## Hf4TiC5 (C2/m): finding the thickness of a film with (100) faces that gives the wanted mean nearest-neighbour distance

Goal: a mean nearest-neighbour distance of 2.187 Å for Hf4TiC5 (C2/m), within 0.004 Å, by adjusting the thickness of a film with (100) faces. Calculations: PBEsol, GPAW 26.7.0. I have 4.6, 9.3, 13.9 and 18.6 Å to choose from when setting up runs, and nothing in between.

Starting at 4.6 Å, I get 2.117 Å.

The next run uses 9.3 Å and gives 2.150 Å. I chose it because the first run, made at the extreme setting, gave a result that was too low, so only settings on one side were left.

I kept going the same way, to 13.9 Å, and got 2.185 Å.

This meets the target of 2.187 Å within the tolerance, and I stopped after three runs.

For reference, I have collected all of these runs below in the order I ran them.

```
thickness (Å)  mean nearest-neighbour distance (Å)
4.6                                          2.117
9.3                                          2.150
13.9                                         2.185
```